My aim was to find the strain along [11-20] under uniaxial stress for which the band gap of ZnS (R3m) comes to 2.761 eV with an accuracy of 0.007 eV. I did this with r2SCAN in the unnamed plane-wave code. Runs were possible only at 0, +1.2, +2.4 and +3.6 %, so I had to choose from these values.

My first run, at +2.4 %, gave 2.671 eV.

With the value too low and only one point so far, I needed a second run to see the trend. At +3.6 % I got 2.624 eV.

I drew a straight line through my last two results, which crosses the target near +0.1 %. The nearest setting available was 0 %, giving 2.762 eV.

Since this lies within the tolerance, I took it as the final result and stopped.